The question is at which pressure the maximum zone-centre phonon frequency without LO shift of HfTa3C4 (Pm-3m) reaches 675.72 cm⁻¹, within 1.00 cm⁻¹. Calculations with PET-OMAD-S in UPET 0.3.1 answer it. Calculations are available only at 0, 2.5, 5 and 7.5 GPa, so the answer must be chosen from these settings.

A first calculation at 0 GPa yields 658.31 cm⁻¹. The value from the first run, made at a limiting setting, falls below the target. The search therefore continues on the only side left, where 2.5 GPa gives 666.92 cm⁻¹. From a linear estimate based on the last two runs, the target should lie near 5.1 GPa. The run at 5 GPa, the nearest available setting, gives 675.02 cm⁻¹. This agrees with the target of 675.72 cm⁻¹ within the tolerance, so the search ends after three runs.

A complete list of the runs, in the order they were made, appears in the table below.

| pressure (GPa) | max. phonon at Γ, no LO shift (cm⁻¹) |
|---|---|
| 0 | 658.31 |
| 2.5 | 666.92 |
| 5 | 675.02 |